### Adjustment of biaxial strain in the (0001) plane to reach a chosen mean nearest-neighbour distance for PtSn3Se8 (P-3m1)

Calculations with r2SCAN+rVV10 in VASP serve to establish the biaxial strain in the (0001) plane at which PtSn3Se8 (P-3m1) attains a mean nearest-neighbour distance of 2.6737 Å, within 0.0020 Å. The available runs are restricted to the settings -1.6, -0.8, 0, +0.8 and +1.6 %.

The search starts at -0.8 %, where the result is 2.6566 Å. The last value was too low. Because stretching a crystal usually moves its atoms apart, the search continued at 0 %, where the value is 2.6647 Å. A straight line through the last two runs reaches the target at about +0.89 %. The nearest available setting is +0.8 %, which gives 2.6730 Å. With this result the target of 2.6737 Å is met within the tolerance, and the search ends.